**NiPtF6 (R-3): biaxial strain in the (0001) plane required for a given in-plane stress**

The question was at which biaxial strain in the (0001) plane the in-plane stress of NiPtF6 (R-3) would be 0.9 GPa, with a tolerance of 0.1 GPa. It was answered by runs with LDA in Quantum ESPRESSO 7.5. The available settings were limited to -1.5, -0.75, +0.75 and +1.5 %, and no runs were made at other values.

Starting at -1.5 %, the calculation returned -1.2 GPa. The result up to this point was too low. Because more stretching needs more tensile stress, the setting was changed to +0.75 %. This gave 0.5 GPa.

A linear estimate from the last two runs gave about +1.28 %, and the calculation was therefore made at +1.5 %, the nearest setting, yielding 0.9 GPa. With this value inside the tolerance, the search was complete after three runs.

Each of the runs described above appears in the table below, in the order in which it was made.

```
strain (%)  in-plane stress (GPa)
-1.5                         -1.2
0.75                          0.5
1.5                           0.9
```